### Screening crystals of two elements by density

Using PBEsol in Quantum ESPRESSO 7.5, we calculate the density of 15 crystals of two elements one at a time until one comes to 4.47 g/cm³, within 0.50 g/cm³. Each candidate comes with a known mean atomic mass, as listed below.

| candidate | mean atomic mass (u) |
|---|---|
| Al2Ni (CdI2 type) | 37.55 |
| AlP (R-3m) | 28.98 |
| Si7C (R3m) | 26.08 |
| CoSi (NiAs type) | 43.51 |
| Cs3Bi (Fm-3m) | 151.93 |
| KGa3 (Fm-3m) | 62.07 |
| BeO (zinc blende) | 12.51 |
| CdAg3 (Pnnm) | 109.00 |
| WMo (P2_1/m) | 139.90 |
| NbRe3 (P2/m) | 162.88 |
| Nb3Si (Pm-3n) | 76.70 |
| Hf2Ni (I4/mcm) | 138.56 |
| LaMg2 (P6_3/mmc) | 62.51 |
| MnSi (CsCl type) | 41.51 |
| Ta3Sn (Cu3Au type) | 165.39 |

For crystals of two elements, earlier results suggest that the density is mostly higher where the mean atomic mass is higher. We let this guide the search.

Our first choice is AlP. Its density is 2.30 g/cm³. Too low, so we move to a higher mean atomic mass and try CoSi (43.51 u). Its result is 6.01 g/cm³. From the last two results, a straight line reaches the target at a mean atomic mass of about 37.48 u. We take Al2Ni (37.55 u), the nearest remaining candidate, and get 4.63 g/cm³. Its value matches the target of 4.47 g/cm³ within the tolerance, so this is the crystal the search was meant to find.